The aim is to identify, among 11 crystals that contain aluminium, a crystal with a degree of spin polarisation near the Fermi level within 3.00 % of 100.07 %. The degree of spin polarisation near the Fermi level is obtained with PBE in GPAW 26.7.0 for a single candidate at a time.

Previous calculations have established the volume per atom of all candidates. The values are collected in the table that follows.

| candidate | volume per atom (Å³) |
|---|---|
| VAl2BiO6 (R3) | 10.645 |
| Al2FeCo (Pmc2_1) | 12.491 |
| Al2FeCoAs2 (R-3m) | 15.040 |
| Mn3AlC (Pm-3m) | 11.051 |
| VAl2 (I4/mmm) | 14.931 |
| Al3FeCo4 (Im-3m) | 11.630 |
| AlCo2Ru (Heusler) | 12.546 |
| MnAl (P4/mmm) | 13.263 |
| AlCo2Cu (P3m1) | 12.134 |
| AlCo2Ni (Pmmm) | 11.478 |
| AlCo2Cu (P4/mmm) | 11.578 |

The selection is guided by a trend found earlier for crystals that contain aluminium: those with a larger volume per atom tend to have a lower degree of spin polarisation near the Fermi level.

Starting with Mn3AlC, one obtains a degree of spin polarisation near the Fermi level of 40.98 %. A smaller volume per atom is called for, as the last value was too low. For VAl2BiO6, with a volume per atom of 10.645 Å³, the calculation gives 100.00 %. Since this result is within the tolerance, the crystal in question is the one looked for.